Tuning Li4Cd2GeSnS8 (Pm) to a target minimum direct gap by way of the pressure

The question is at which pressure the minimum direct gap of Li4Cd2GeSnS8 (Pm) comes to 2.07 eV, within 0.01 eV. It is settled by PBEsol calculations run in the unnamed plane-wave code. Runs are possible only at 0, 0.5, 1 and 2 GPa.

Starting at 2 GPa: 2.16 eV.

1 GPa comes next, because the first run, made at an extreme setting, gave too high a value and left settings on one side only. Result: 2.12 eV.

A linear estimate from the last two runs points to about -0.25 GPa. The closest available setting, 0 GPa, gives 2.07 eV.

This is within the tolerance, so the search ends.